The objective is a maximum zone-centre phonon frequency without LO shift of 406.75 cm⁻¹ for NbP (I4_1md), to within 0.90 cm⁻¹, by adjusting the pressure. Each run is a PBEsol calculation in Quantum ESPRESSO. Only the following settings can be evaluated: 0, 2.5, 5 and 7.5 GPa.

The first run, at 0 GPa, gives 389.94 cm⁻¹. The first run used the setting at one end of the available range, and its result was too low. Only settings on one side therefore remain, and the next run uses 2.5 GPa. It gives 396.28 cm⁻¹. A linear estimate from the last two runs places the target near 6.6 GPa. The run is therefore made at 7.5 GPa, the closest available setting, and gives 406.98 cm⁻¹. The result is close enough to the target, and the search stops after three runs.